Among 12 crystals of space group P2/m, we look for a crystal whose Young's modulus equals 247.41 GPa within 10.00 GPa. Each candidate is calculated in turn with PET-OMAD-S in UPET 0.3.1. Earlier calculations report the formation energy of all candidates, and the table below summarises these values.

| candidate | formation energy (eV/atom) |
|---|---|
| YScAl2N4 | −1.517 |
| Sn3TeSe2 | −0.378 |
| YAlGa2N4 | −0.748 |
| Pt8Si3Ge | −0.656 |
| TiTaAl8 | −0.088 |
| TiPd2PtGe2 | −0.497 |
| Ti3Ta2NbC6 | −0.866 |
| NbW3 | −0.030 |
| Hf3CN2 | −1.692 |
| Cu5Pt | −0.073 |
| SrHf5 | 0.314 |
| Sc4AlGa2InN8 | −1.144 |

Among crystals of space group P2/m, a higher formation energy mostly goes with a lower Young's modulus in earlier results. We use this trend to choose the next candidate. For Sn3TeSe2, the first candidate, we obtain a Young's modulus of 57.39 GPa. Since the result is too low, the next candidate has a lower formation energy. For Sc4AlGa2InN8 (−1.144 eV/atom), we obtain 314.34 GPa. A linear estimate from the last two points suggests a formation energy near −0.944 eV/atom. The closest remaining candidate is Ti3Ta2NbC6, at −0.866 eV/atom, giving 401.40 GPa. Contrary to the rule of thumb, Ti3Ta2NbC6 lands further from the target, which shows that formation energy is not all that counts. The search goes on. Being above the target, this points to a crystal with a higher formation energy, and TiPd2PtGe2, at −0.497 eV/atom, yields 93.17 GPa. The straight line through the last two results meets the target at a formation energy of about −0.682 eV/atom, so Pt8Si3Ge, with −0.656 eV/atom, comes next. It gives 150.27 GPa. The last two results place the target at a formation energy of about −0.926 eV/atom on a straight line. Nearest among the remaining crystals is YAlGa2N4 (−0.748 eV/atom), which gave 252.81 GPa. This crystal is the one sought, and the search ends.